**Finding the pressure that gives AlRh (CsCl type) a chosen volume per atom**

We seek the pressure at which AlRh (CsCl type) has a volume per atom of 13.054 Å³, to within 0.030 Å³, and determine it with PBEsol calculations in GPAW. We are restricted to the settings 0, 3, 6 and 12 GPa, since these are the only ones for which calculations can be run.

A first calculation at 0 GPa yields 13.259 Å³.

It helps here to recall that pressure lowers the volume per atom. The value obtained so far is too high, so the next run uses 3 GPa, on the side this indicates, and yields 13.075 Å³. This is close enough to the target, and no further run is needed.